This search looked among 9 point defects in crystals that contain tin for one with a maximum gap near the Fermi level of 0.38 eV, within 0.07 eV, calculating one candidate after another with LDA in GPAW.

Values of the distance to the site's neighbours from earlier calculations are given below for all candidates.

```
candidate  crystal structure                      defect  mean distance to neighbours (Å)
SnSeS                      –              8.33% F, sheet                             2.38
ZrSnS4                  Imma  Se-doped, cell of 24 atoms                             2.70
Si4SnC5                   Cm   B-doped, cell of 30 atoms                             1.93
Mg2SiSnN4                I-4  Ge-doped, cell of 32 atoms                             1.86
Ge5SnN8                 R-3m   O-doped, cell of 28 atoms                             2.08
ZnSnP2                 I-42d  Au-doped, cell of 32 atoms                             2.39
Si3SnO8                 C2/m  Al-doped, cell of 36 atoms                             1.89
Si4Ge5Sn                 I-4  Al-doped, cell of 30 atoms                             2.44
Sn2SeS3                 P3m1                     8.33% I                             2.99
```

The choice was guided by earlier results for point defects in crystals that contain tin, in which a larger distance to the site's neighbours mostly went with a smaller maximum gap near the Fermi level.

The calculation for O-doped Ge5SnN8, taken first, gave 0.85 eV.

This was too high, so a crystal with a larger distance to the site's neighbours came next: SnSeS with 8.33% F, whose distance to the site's neighbours was 2.38 Å. It gave 0.75 eV.

Since the value exceeded the target, Al-doped Si4Ge5Sn, with its larger distance to the site's neighbours of 2.44 Å, was taken next, giving 0.39 eV.

This crystal met the target within the tolerance, so the search ended here.